A screen of crystals of two elements for a given c-axis phonon-limited resistivity at 300 K

Here we have 9 crystals of two elements. We want one whose c-axis phonon-limited resistivity at 300 K is 7.1 μΩ cm, give or take 0.4 μΩ cm. The runs use PBEsol in the unnamed code, one candidate at a time.

Below is the Drude plasma energy of each candidate, as found in earlier calculations.

| candidate | structure | Drude plasma energy (eV) |
|---|---|---|
| TiAs | NiAs type | 3.43 |
| TaNi3 | I4/mmm | 4.28 |
| LaCu5 | P6/mmm | 4.94 |
| Nb2Mo3 | I4/mmm | 7.33 |
| ScCu2 | I4/mmm | 4.67 |
| CuAg | WC type | 8.56 |
| TiMo5 | P4/mmm | 6.65 |
| MoB2 | R-3m | 6.23 |
| CoSn | P6/mmm | 4.31 |

For crystals of two elements, earlier results link Drude plasma energy and c-axis phonon-limited resistivity at 300 K. Where the Drude plasma energy is higher, the c-axis phonon-limited resistivity at 300 K is mostly lower. This helps us pick candidates.

Our first choice is LaCu5. The calculated c-axis phonon-limited resistivity at 300 K is 14.2 μΩ cm. The value is above the target. Next comes TiMo5, whose Drude plasma energy is higher at 6.65 eV. The result is 7.0 μΩ cm. With this crystal the search is complete.